### Matching a target minimum direct gap among crystals of space group I-4m2

We look for a minimum direct gap of 2.03 eV, within 0.08 eV, among 12 crystals of space group I-4m2. Each candidate is calculated in turn with HSE06 in VASP. All structures used here come from an earlier relaxation with PBEsol. For every candidate the mean atomic mass is known in advance. It is given in the table below.

\begin{tabular}{lr}
\hline
candidate & mean atomic mass (u) \\
\hline
SiGe & 50.36 \\
HfTiSiGeO8 & 37.92 \\
Cd2PbSe3 & 111.49 \\
Mg4CdS5 & 36.99 \\
Al2InN3 & 35.13 \\
MgZn2O3 & 33.84 \\
Si2GeSnO8 & 31.29 \\
Be2Cd3Se4S & 70.32 \\
Mg5TeS4 & 37.74 \\
Al2BAs3 & 48.26 \\
Al3As2P & 43.63 \\
HfSi2GeO8 & 36.27 \\
\hline
\end{tabular}

Earlier results for crystals of space group I-4m2 show that those with a higher mean atomic mass mostly have a smaller minimum direct gap. This guides the choice of the next candidate.

The search begins with Mg5TeS4, whose minimum direct gap is 2.89 eV. Since the value lies above the target, we take Be2Cd3Se4S, whose mean atomic mass is higher at 70.32 u. Its result is 2.04 eV. Since this lies within the tolerance, the search ends with this crystal.